A target formation energy among crystals of space group C2/c

Here are 11 crystals of space group C2/c. We want one whose formation energy comes to -1.3992 eV/atom, within 0.0300 eV/atom. Candidates are calculated one after another with PBEsol in VASP 6.6.1. Each candidate's volume per atom is already known from past calculations. The table gathers them in one place.

\begin{tabular}{lr}
\hline
candidate & volume per atom (Å³) \\
\hline
CuSi2SnO6 & 12.8 \\
KSbO2 & 18.6 \\
NaSbO2 & 15.1 \\
ScTaO4 & 10.9 \\
NaGaGe2O6 & 11.5 \\
Hg2P3Cl & 21.6 \\
CsSbO2 & 23.4 \\
RbSbO2 & 20.7 \\
LaNbS4 & 22.6 \\
InCuSi2O6 & 14.4 \\
SiGeO4 & 15.2 \\
\hline
\end{tabular}

For crystals of space group C2/c, the volume per atom and the formation energy tend to rise together. Earlier results show that a larger volume per atom mostly means a higher formation energy. The search follows that hint.

We start with RbSbO2. The calculation gives -1.5798 eV/atom. The result falls short. We turn to a crystal with a larger volume per atom: LaNbS4, at 22.6 Å³. Its result is -1.4083 eV/atom. That result is close enough to the target of -1.3992 eV/atom. The search ends with this crystal.